**Volume per atom of BaTi2PbO6 (Pmm2) versus biaxial strain in the (010) plane: search for a target value**

The volume per atom of BaTi2PbO6 (Pmm2) should reach 12.65 Å³, within 0.03 Å³. The biaxial strain in the (010) plane needed for this is found by PBEsol calculations in GPAW 26.7.0. Only the settings -1.6, -0.8, 0, +0.8 and +1.6 % are accessible to the calculations.

At +0.8 %, the first run yields 12.78 Å³. The value so far is too high. Since stretching a crystal usually gives it more volume, the next setting is 0 %, which gives 12.64 Å³. The result meets the target of 12.65 Å³ within tolerance, so the search stops here, after two runs.